## Finding the pressure that gives GeBiSbTe4 (R-3m) the wanted lattice parameter c

Using r2SCAN+rVV10 in the unnamed code, we look for the pressure at which GeBiSbTe4 (R-3m) has a lattice parameter c of 78.5117 Å, give or take 0.3000 Å. The settings we can compute are limited to 0, 2, 4 and 8 GPa.

Our first run is at 0 GPa and gives 83.6756 Å. With the value too high at this point, the physics helps: pressure usually shortens the lattice parameters. Following that, the next setting is 2 GPa, which gave 81.4249 Å. Following a straight line through the last two runs, the target falls at about 4.6 GPa. So the next run is at 4 GPa, the nearest available setting, giving 80.0918 Å. From a straight line through the two latest points, the target should lie near 6.4 GPa. At 8 GPa, the nearest available setting, we get 78.3797 Å. This is close enough to the target of 78.5117 Å, and the search ends after four runs.